The target is a formation energy of -1.9136 eV/atom, within 0.1000 eV/atom. The candidates are 12 crystals of space group P4_2/mnm. Each run uses PBEsol in GPAW on one candidate. The mean nearest-neighbour distance of each candidate is known from earlier calculations. The table lists these values.

```
candidate  mean nearest-neighbour distance (Å)
MgS                                       2.43
Au2C                                      2.13
MgF2                                      1.99
Ga3Ir                                     2.45
ZnS                                       2.29
WO2                                       1.97
Ga3Re                                     2.50
Ta2ZnO6                                   1.99
Zn2C                                      2.01
CdS                                       2.49
In3Fe                                     2.59
AsO2                                      1.99
```

Among crystals of space group P4_2/mnm, a larger mean nearest-neighbour distance mostly goes with a higher formation energy. The search uses this to pick candidates. In3Fe is calculated first. It gives 0.0025 eV/atom. The target is lower than this. A smaller mean nearest-neighbour distance is needed. ZnS, with 2.29 Å, yields -0.7785 eV/atom. This is above the target. The next crystal is Au2C, whose mean nearest-neighbour distance of 2.13 Å is smaller. It gives 1.4034 eV/atom. For Au2C, the value went the wrong way. The mean nearest-neighbour distance alone does not decide the outcome. The search continues. As the value is above the target, WO2 is tried next, having a smaller mean nearest-neighbour distance (1.97 Å). It yields -1.9612 eV/atom. This value is close enough to the target. No further crystal is checked.